Using PBEsol in GPAW, we search for the biaxial strain in the (11-20) plane that brings the band gap of Mg2Zn3CdSe6 (P3m1) to 1.013 eV, accepting any result within 0.005 eV. Only the settings -1, -0.5, 0, +0.5 and +1 % are available for runs.

The first run, at 0 %, gives 1.059 eV. The value is above the target. With only one point we cannot yet see the direction, so the next run was at -1 %, giving 1.063 eV. The last step went the wrong way, so the next run is at +0.5 %, on the other side. It gives 1.012 eV. This lies close enough to the target value of 1.013 eV, so no further runs are needed. If we interpolate between the runs, the setting for exactly 1.013 eV comes out near +0.489 %.